The question was at which pressure AlP (zinc blende) would have a volume per atom of 20.359 Å³, to within 0.030 Å³. Calculations with r2SCAN in GPAW were used to answer it. Runs were possible only at the settings 0, 1, 2 and 3 GPa, so the calculations were limited to these values.

The search began at 0 GPa, with a result of 20.593 Å³.

At this point the value was too high. From physics, pressure lowers the volume per atom. Following this, 2 GPa was run next and gave 20.162 Å³.

From a straight line through the two most recent runs, the target lay at about 1.1 GPa. The next run was made at 1 GPa, the nearest available setting, and gave 20.372 Å³.

This was within the tolerance of the target, so the search ended.

The runs were recorded in the table below in the same order as they were made.

```
pressure (GPa)  volume per atom (Å³)
0                             20.593
2                             20.162
1                             20.372
```